**Finding the share of Bi replaced by Sb at which Bi2Te3 (C2/m) reaches a given band gap**

Consider Bi2Te3 (C2/m). Calculations with r2SCAN in VASP are used to find the share of Bi replaced by Sb at which its band gap equals 0.559 eV, to within 0.020 eV. We start from structures that had already been relaxed with PBE+D3(BJ). In this exercise the calculations can be carried out only at the settings 0, 25, 50, 75 and 100 %, so the answer must be chosen from among these values.

Our first run is made at 50 %, and it gives 0.342 eV.

Because the value is too low and one point fixes no direction, we take a second point at 100 %, where we find 0.187 eV.

That moved away from the target, so the next run is at 0 %, on the opposite side, and yields 0.557 eV.

This falls within the tolerance, and with it the search ends after three runs in all.